# Finding the biaxial strain in the (001) plane that gives CsF (rock salt) a set minimum direct gap

The minimum direct gap of CsF (rock salt) depends on the biaxial strain in the (001) plane. We look for the setting that gives 5.251 eV, within 0.010 eV. Each run uses vdW-DF2 in SIESTA. The runs exist for 0, +0.75, +1.5 and +2.25 %, and for no other settings.

At 0 % the calculation gives 5.419 eV. The first run used a setting at one end of the range and gave a value that is too high. Only settings on one side remain. The next run therefore uses +1.5 %, which gives 5.250 eV. The result is within the tolerance, so no further run is needed.